Here is how I searched 9 crystals that contain tin for a maximum atomic spin moment of 1.66 μB, to within 0.20 μB. Each candidate was calculated separately with PBE+U in VASP.

For each candidate, the volume per atom is known from calculations done before:

```
candidate    structure  volume per atom (Å³)
Ni3SnTeO8         Fdd2                 12.07
GdRu4Sn6         I-42m                 21.55
Mn3GeSn3O8          P1                 19.22
NiSn3O2F10        C2/m                 13.60
CrSnO4          P2_1/c                 15.72
Gd2Co2Ni7Sn       Cmmm                 14.65
GdCr6Sn6          Cmmm                 18.99
Mn3Fe4SnO12       C2/m                 10.73
Co7SnO12           R-3                  9.17
```

Among crystals that contain tin, a larger volume per atom has mostly gone with a larger maximum atomic spin moment in earlier results. I let that steer which candidate to try. For Mn3GeSn3O8, my first calculation, I got 4.57 μB. The result exceeded the target, and a candidate with a smaller volume per atom was chosen, Gd2Co2Ni7Sn at 14.65 Å³. This gave 6.97 μB. Gd2Co2Ni7Sn moved the result away from the target despite its volume per atom, which shows that volume per atom isn't the whole story. The search went on from there. Since the value is too high, Co7SnO12 is tried next for its smaller volume per atom of 9.17 Å³. It gives 1.85 μB. So this is the crystal I was looking for, and I stopped after three runs.